## A target formation energy among crystals of space group Pm

Among 11 crystals of space group Pm, we look for a formation energy of −0.311 eV/atom with a tolerance of 0.030 eV/atom. The formation energy of each candidate is calculated with PBE+D3(BJ) in GPAW, one at a time.

The mean atomic mass is known for all candidates and is given below.

```
candidate     mean atomic mass (u)
NbW3Se3S5                    86.80
Al6Ga2Te3Se5                 67.44
W3MoSe8                     106.60
GaInS2                       62.17
HfW3Te3Se5                  125.64
TiSn3Se5S3                   74.59
Ga8Te3Se3S2                  77.60
Bi2Sb2TeSe4S                113.70
ZrTi2SnS8                    46.85
ReMo3Se3S5                   72.61
Zr2WMoS8                     59.89
```

For crystals of space group Pm, earlier results give a useful rule: when the mean atomic mass is higher, the formation energy is mostly higher too. The choice below follows this rule.

The first candidate is Zr2WMoS8. Its formation energy comes out as −1.141 eV/atom.

Too low. Following the rule of thumb, we pick Bi2Sb2TeSe4S, with a higher mean atomic mass of 113.70 u. The result is −0.316 eV/atom.

This result is within the tolerance, so this is the crystal being sought.